Among 17 crystals that contain tin, a crystal is sought whose mean nearest-neighbour distance equals 2.8985 Å, within 0.0300 Å. Each candidate is calculated in turn with PBEsol in VASP.

The mean atomic mass is already known for every candidate and is listed below.

| candidate | structure | mean atomic mass (u) |
|---|---|---|
| SnPbSe2 | R-3m | 120.96 |
| Cu2ZnSnS4 | Aem2 | 54.93 |
| MgAgAuSn | F-43m | 111.96 |
| LiPd2Sn2 | P4/nmm | 91.44 |
| Ni3PdSi2Sn2 | Pm | 72.01 |
| ZrHfSnS6 | P3m1 | 64.53 |
| Si3Ge4Sn | R3m | 61.69 |
| ZrGe2SnO6 | Fm-3m | 45.12 |
| Zr3Sn3N8 | R-3m | 52.99 |
| Sn3As2 | Pn-3m | 101.19 |
| SiSnSe4 | C2 | 77.11 |
| CoNi2Sn2S2 | C2/m | 68.27 |
| TiSnO3 | P2_1/m | 42.91 |
| Ge3SnSe4 | Cm | 81.56 |
| Co7Pd2Sn3 | P3m1 | 81.79 |
| HfSnO4 | C2/m | 60.20 |
| Au5Pd3Sn8 | P-3m1 | 140.86 |

Earlier results for crystals that contain tin show that those with a higher mean atomic mass mostly have a larger mean nearest-neighbour distance, and this guides the choice.

The first candidate is Co7Pd2Sn3, with a calculated mean nearest-neighbour distance of 2.4973 Å.

Since the result falls short of the target, the next candidate is MgAgAuSn, with a higher mean atomic mass of 111.96 u. Its result is 2.9099 Å.

With this value inside the tolerance, the search is complete after two runs.